# The band gap of crystals with the wurtzite structure: a targeted search

Which of 10 crystals with the wurtzite structure has a band gap of 1.89 eV, within 0.20 eV? The candidates are calculated one by one with AM05 in Elk 10.4.9. All values refer to crystal structures that had been relaxed with PBE in an earlier step. The mean atomic mass of each candidate is already known and is listed below.

```
candidate,mean atomic mass (u)
InN,64
AgCl,72
ZnS,49
BN,12
GaN,42
ZnTe,96
AlN,20
InP,73
ZnSe,72
GaAs,72
```

The choice is guided by earlier results for crystals with the wurtzite structure, in which those with a higher mean atomic mass mostly have a smaller band gap.

The first crystal calculated is AlN, with the result 4.04 eV. This is too high, so a crystal with a higher mean atomic mass is taken next: ZnS, whose mean atomic mass is 49 u. It gives 2.06 eV. This identifies the crystal sought, after two runs.